This section looks at the density of GaCuTeS (R3m). We look for the strain along [0001] under uniaxial stress where it equals 5.251 g/cm³, within 0.006 g/cm³. All runs use PET-MAD-S 1.6 in UPET 0.3.1. Only the following settings are possible for the runs: -2, -1, 0, +1 and +2 %.

We start at 0 %. The result is 5.316 g/cm³.

The value so far is too high. We know that stretching a crystal usually lowers its density. So the next run used +2 %. It gave 5.249 g/cm³.

This is within the tolerance of the target, so the search ends.

By interpolation between the runs, the exact target of 5.251 g/cm³ lies at about +1.94 %.